Aim: find which of 13 films with (11-20) faces that contain phosphorus has an ionisation energy of 5.012 eV, within 0.020 eV. The ionisation energy is calculated with PBEsol in the unnamed code, one candidate at a time. The band gap of every candidate is known from earlier calculations:

| candidate | crystal structure | film | band gap (eV) |
|---|---|---|---|
| Ga2AsP(11-20) | P3m1 | 7.8 Å | 1.485 |
| Al2SbP(11-20) | P3m1 | 14.3 Å | 0.631 |
| Al2InAsP2(11-20) | P3m1 | 10.0 Å | 0.929 |
| Al5SbAs3P(11-20) | R3m | 8.1 Å | 0.851 |
| AlP(11-20) | wurtzite | 13.5 Å | 1.668 |
| ScP(11-20) | P6_3/mmc | 3.7 Å | 0.953 |
| GaIn2P3(11-20) | P3m1 | 4.1 Å | 1.765 |
| In5Sb2AsP2(11-20) | R3m | 6.5 Å | 0.353 |
| Ga2In3As3P2(11-20) | R3m | 8.2 Å | 1.099 |
| Ga2In3As2P3(11-20) | R3m | 6.1 Å | 0.399 |
| In3AsP2(11-20) | P3m1 | 4.2 Å | 1.655 |
| AlGa4P2N3(11-20) | R3m | 5.1 Å | 0.870 |
| Al4SbAsP2(11-20) | R3m | 10.0 Å | 0.338 |

Among films with (11-20) faces that contain phosphorus, a larger band gap mostly goes with a higher ionisation energy, according to earlier results. We use this to choose the next candidate.

1. The search starts with GaIn2P3(11-20). Result: 5.489 eV.
2. Above the target. Next candidate: Al5SbAs3P(11-20), with a smaller band gap of 0.851 eV. Result: 5.203 eV.
3. The last result is too high, so the search moves to a smaller band gap. Ga2In3As2P3(11-20) (0.399 eV) gives 5.144 eV.
4. This is too high. The next choice is Al4SbAsP2(11-20), whose band gap is smaller, at 0.338 eV. It gives 5.011 eV.

It meets the target of 5.012 eV within the tolerance. The search stops after four runs.